The question here is which of 10 crystals of space group P-42m has a mean nearest-neighbour distance of 2.15 Å, within 0.03 Å. The mean nearest-neighbour distance is calculated for one candidate at a time with PBEsol in GPAW. The following table gives the known mean atomic mass of every candidate.

| candidate | mean atomic mass (u) |
|---|---|
| Mg2CdCu3As4 | 65.1 |
| Li2AuAsS4 | 51.8 |
| ZrHf3O8 | 62.9 |
| Cu2HgI4 | 119.3 |
| Si6SnC | 37.4 |
| Ag2HgI4 | 132.0 |
| Mg2CdCu3P4 | 47.6 |
| Mg2CdCu3Sb4 | 83.9 |
| In5CuSe8 | 90.7 |
| Ga2Au4Sn4BiSb | 144.4 |

Among crystals of space group P-42m, a higher mean atomic mass has mostly gone with a larger mean nearest-neighbour distance in earlier results, and the choice of candidates follows this.

With Li2AuAsS4 as the first candidate, the result is 2.30 Å.

The result is too high, so the next candidate should have a lower mean atomic mass: Si6SnC, at 37.4 u, which gives 2.16 Å.

This crystal is therefore the one that was sought.